This entry follows a search among 13 crystals that contain tin for an elastic constant C33 of 47.70 GPa, to within 8.00 GPa. Each candidate was calculated in turn with PET-OMat-S in UPET.

Below, each candidate is listed with its mean nearest-neighbour distance as found in earlier calculations.

```
candidate   structure  mean nearest-neighbour distance (Å)
Si5GeSnC5          P3                                 1.97
Au3Sn2Sb4       P-3m1                                 2.90
KSnAsCl2        P-6m2                                 2.80
Al2Ni7Sn2       P-6m2                                 2.42
LuCo2GeSn        I4mm                                 2.50
Si14SnC         P-42m                                 2.25
Ge7Sn3            R3m                                 2.58
Ag5AuSn6        P-3m1                                 2.87
TiSn3Se4S4        R3m                                 2.57
Al2AgPdSn2      P-6m2                                 2.73
Sn5Te4Se         R-3m                                 3.15
Ge2SnPb3C2       P3m1                                 2.45
Sn5Bi            R-3m                                 3.14
```

Among crystals that contain tin, a larger mean nearest-neighbour distance has mostly gone with a lower elastic constant C33 in earlier results, and the search uses this. The search begins with Al2Ni7Sn2, which gives 261.01 GPa. That is too high, so a crystal with a larger mean nearest-neighbour distance comes next: Sn5Bi, with a mean nearest-neighbour distance of 3.14 Å. It gives 72.87 GPa. Too high, so we looked for a larger mean nearest-neighbour distance. The choice is Sn5Te4Se, whose mean nearest-neighbour distance is 3.15 Å, and the result is 52.81 GPa. So this is the crystal we were after, and no further candidates need checking.